This experiment determines, with LDA in the unnamed plane-wave code, the isotropic strain at which KTaO3 (cubic perovskite) has a pressure within 0.6 GPa of -16.1 GPa. No setting other than +0.6, +1.2, +1.8, +2.4 and +3 % can be used in the runs.

An initial run at +0.6 % returns -3.8 GPa. The current result is too high. It is known that compressing the lattice raises the pressure, so the search moves to +1.8 %, where the value is -10.4 GPa.

Estimate (straight line through the last two runs): about +2.84 %. Next run at +3 %, nearest available. Result: -15.9 GPa. This meets the target of -16.1 GPa within the tolerance, and the search stops here.

The runs described above are listed below in the order in which they were carried out.

<table>
<tr><th>strain (%)</th><th>pressure (GPa)</th></tr>
<tr><td>0.6</td><td>-3.8</td></tr>
<tr><td>1.8</td><td>-10.4</td></tr>
<tr><td>3</td><td>-15.9</td></tr>
</table>